At which biaxial strain in the (0001) plane does the strain normal to the plane of HfS2 (CdI2 type) reach 0.64 %? We allow a tolerance of 0.20 % and find the answer with optB88-vdW calculations in CP2K 2026.2. Before we look for an answer, keep in mind that calculations can only be run at a fixed set of settings, namely -3, -1.5, +1.5 and +3 %.

To start, we run the calculation at +3 %. It gives -1.60 %.

Let us use what we know from physics. The current value is too low, and a crystal that is stretched in a plane usually gets thinner across it. That points us toward +1.5 %, and the calculation gives -0.78 %.

A linear estimate from the last two runs puts the target at about -1.1 %. The nearest setting we can use is -1.5 %, which gives 0.73 %.

Because this is within the tolerance, the search is finished after three runs.